At which pressure does the density of Ga2B3As2N3 (Cm) reach 5.49 g/cm³, give or take 0.01 g/cm³? Calculations with PBE in VASP can answer that. Results can be obtained for 0, 2, 4 and 6 GPa and nothing in between.

At 2 GPa, the first calculation comes out at 5.43 g/cm³.
Physics gives a clear hint here, since pressure raises the density. As the value so far is too low, the next step is 4 GPa, which yields 5.49 g/cm³.
With this result inside the tolerance, the search is complete after two runs.